Finding the strain along [010] under uniaxial stress at which Si8GeC7 (Pm) has the wanted uniaxial stress

For Si8GeC7 (Pm), the task is to tune the strain along [010] under uniaxial stress until the uniaxial stress is −4.911 GPa, within 0.500 GPa. Each setting is calculated with PBEsol in VASP 6.6.1. The available settings are -1.5, -0.75, +0.75 and +1.5 %, and any answer must come from this list.

The first run, at −0.75 %, gives −2.641 GPa. Our current value was too high. Physics helps here: more stretching needs more tensile stress. That fixes the side of the next setting, −1.5 %, and the run there gave −5.108 GPa. This result is inside the tolerance, so the search is complete. Between the runs, an interpolation suggests that −4.911 GPa would be hit at about −1.440 %.